## Matching a target mean nearest-neighbour distance in Al5Ga3N8 (Cm) through the biaxial strain in the (001) plane

Here the goal is a mean nearest-neighbour distance of 1.893 Å for Al5Ga3N8 (Cm), within 0.001 Å, and the setting to vary is biaxial strain in the (001) plane. All runs use PBEsol in VASP. Runs were only possible at -1.5, -1, -0.5 and 0 %, so the answer is limited to those points.

I began at 0 % and got 1.900 Å. So far the result is too high, and stretching a crystal usually moves its atoms apart. That points to -0.5 %, and running it gave 1.897 Å.

From a linear estimate through the last two runs, the target should be near -1.17 %. The closest available setting, -1 %, gives 1.893 Å. That matches 1.893 Å within tolerance, so the search is done.

Below is each run mentioned above, listed in the order it was made.

| strain (%) | mean nearest-neighbour distance (Å) |
|---|---|
| 0 | 1.900 |
| -0.5 | 1.897 |
| -1 | 1.893 |